Selecting among crystals that contain carbon by shear modulus

Among 14 crystals that contain carbon, the task is to find one with a shear modulus of 185.71 GPa, within 5.00 GPa. The shear modulus is calculated with r2SCAN in the unnamed code, one candidate at a time.

Earlier calculations give the formation energy of each candidate, as listed below.

```json
[
  {"candidate": "ZrTiC2", "structure": "P4/mmm", "formation energy (eV/atom)": -0.95},
  {"candidate": "Hf6Ta2Si2GeC", "structure": "C2", "formation energy (eV/atom)": -0.52},
  {"candidate": "Nb2VCN2", "structure": "P-6m2", "formation energy (eV/atom)": -0.92},
  {"candidate": "TiTa3Al2C2", "structure": "P3m1", "formation energy (eV/atom)": -0.69},
  {"candidate": "TiNb2SiC4", "structure": "P3m1", "formation energy (eV/atom)": -0.14},
  {"candidate": "TaMo2C2N", "structure": "P-3m1", "formation energy (eV/atom)": -0.28},
  {"candidate": "ZrHfAsC", "structure": "P4/mmm", "formation energy (eV/atom)": -0.72},
  {"candidate": "Ta3MoC2", "structure": "P3m1", "formation energy (eV/atom)": -0.59},
  {"candidate": "Ti2VC2N", "structure": "I4mm", "formation energy (eV/atom)": -1.19},
  {"candidate": "HfTi2CN2", "structure": "I4/mmm", "formation energy (eV/atom)": -1.61},
  {"candidate": "GeSn4C3", "structure": "P-43m", "formation energy (eV/atom)": 0.76},
  {"candidate": "SnC", "structure": "rock salt", "formation energy (eV/atom)": 1.22},
  {"candidate": "Zr4C3N", "structure": "Pm-3m", "formation energy (eV/atom)": -1.34},
  {"candidate": "MgBe7C4", "structure": "P-43m", "formation energy (eV/atom)": -0.10}
]
```

Earlier results for crystals that contain carbon show that those with a higher formation energy mostly have a lower shear modulus. This guides the choice of candidates.

1. The search begins with Hf6Ta2Si2GeC. Its shear modulus is 118.61 GPa.
2. This is too low, so the next candidate has a lower formation energy: Zr4C3N, whose formation energy is -1.34 eV/atom. It gives 183.35 GPa.

This crystal meets the requirement, and the search ends here.